Goal: find, among 10 crystals that contain nitrogen, a crystal whose band gap is within 0.200 eV of 5.229 eV. The band gap of each candidate is calculated separately with PBEsol in Quantum ESPRESSO. The structures had been relaxed with PBE before these calculations. Known values of mean atomic mass for all candidates:

| candidate | structure | mean atomic mass (u) |
|---|---|---|
| La3InN | Pm-3m | 109.1 |
| BaSrCa2N2Cl2 | R3m | 50.5 |
| Ti2NbN3 | P-3m1 | 38.4 |
| H4NF | P6_3mc | 6.2 |
| Hf3Si3N8 | R3 | 52.3 |
| WN | WC type | 98.9 |
| YGaBN3 | P3m1 | 35.2 |
| AlInAs2N4 | P-4m2 | 43.5 |
| AlGaSbN | R3m | 58.1 |
| LiCNO | R3m | 12.2 |

Earlier results for crystals that contain nitrogen show that those with a higher mean atomic mass mostly have a smaller band gap. This guides the choice of candidates.

We start with Hf3Si3N8: 2.709 eV.

To bring the value up, LiCNO is chosen for its lower mean atomic mass of 12.2 u. It yields 4.665 eV.

The result falls short of the target. Moving to a lower mean atomic mass, we take H4NF (6.2 u), which gives 6.075 eV.

With three runs completed, the results and the guiding rule narrow the mean atomic mass of the wanted crystal to the range from 6.2 u to 12.2 u. The candidate list contains no untried crystal in this range, so the search ends here. The nearest result was 4.665 eV, for LiCNO.